This search covers 11 point defects in crystals that contain oxygen. The goal is a defect formation energy of −3.0 eV within 0.4 eV, and candidates are calculated one after another using PET-OMat-S+D3(BJ) in UPET 0.3.1. Previous calculations provide the outward shift of the neighbours for every candidate:

| candidate | crystal structure | defect | mean outward shift of neighbours (Å) |
|---|---|---|---|
| Sc2Zn2GaInO8 | Cm | Sc vacancy (site 1 of 2), cell of 27 atoms | 0.1 |
| MgO | rock salt | Mg vacancy, cell of 31 atoms | 0.1 |
| Rb2Hf2O5 | P4/mmm | Hf vacancy, cell of 35 atoms | 0.3 |
| Ba2HfTiO6 | Amm2 | Ba vacancy, cell of 29 atoms | 0.1 |
| MgZn4Cd3O8 | P3m1 | Zn vacancy (site 1 of 2), cell of 31 atoms | 0.2 |
| Zn2GeSnO6 | R3 | Ge-on-Zn antisite (site 2 of 2), cell of 40 atoms | 0.1 |
| AlIn3O6 | R3 | Al-on-In antisite (site 1 of 3), cell of 40 atoms | −0.2 |
| ZnO | rock salt | Zn vacancy, cell of 31 atoms | 0.1 |
| GaInO3 | R3c | Ga vacancy, cell of 39 atoms | 0.2 |
| Al3InO6 | R3 | Al vacancy (site 1 of 3), cell of 39 atoms | 0.2 |
| LiAlO2 | P4_12_12 | Al vacancy, cell of 31 atoms | 0.2 |

We rely on a trend seen earlier for point defects in crystals that contain oxygen: where the outward shift of the neighbours is larger, the defect formation energy is mostly higher as well. This helps decide which candidate comes next.

The calculation for the Ga vacancy in GaInO3, our first candidate, returns 8.9 eV. Since the value is too high, the next choice is the Al-on-In antisite in AlIn3O6, whose outward shift of the neighbours of −0.2 Å is smaller. It yields −3.0 eV. That meets the requirement, and this crystal is the one the search was after. The search took two runs.